Biaxial strain in its plane required for a given mean nearest-neighbour distance of ZrTeSe (single layer)

Question: at which biaxial strain in its plane does the mean nearest-neighbour distance of ZrTeSe (single layer) reach 2.7590 Å, within 0.0020 Å? Calculations with PBEsol in VASP are used to answer it. The settings at which a run can be performed are -3, -1.5, 0, +1.5 and +3 %, and no intermediate values are available.

The first run, at -1.5 %, gives 2.7328 Å. With the result too low, the search turns to the side indicated by physics: stretching a crystal usually moves its atoms apart. Accordingly, 0 % is run next and returns 2.7391 Å. Fitting a straight line to the last two results puts the target near +4.7 %. The run is made at +3 %, the nearest available setting, and gives 2.7589 Å. The target is met at +3 %, with 2.7589 Å, after three runs.

Below, the complete sequence of runs is given as a table, from first to last.

| strain (%) | mean nearest-neighbour distance (Å) |
|---|---|
| -1.5 | 2.7328 |
| 0 | 2.7391 |
| 3 | 2.7589 |